At which strain along [010] under uniaxial stress does the mean nearest-neighbour distance of La3Al3N2O6 (Cm) come to 1.910 Å, to within 0.001 Å? This question is addressed through PBEsol calculations carried out in VASP. The available settings are limited to -3, -1.5, 0, +1.5 and +3 %, and calculations at intermediate values are not possible.

The initial run was made at 0 % and produced 1.914 Å. It is established that stretching a crystal usually moves its atoms apart. Given that the value so far is too high, the next setting to examine is -3 %, and its result is 1.906 Å. A straight line through the last two runs reaches the target at about -1.5 %. The nearest available setting is -1.5 %, which gave 1.910 Å. The search is therefore complete, having required three runs in total.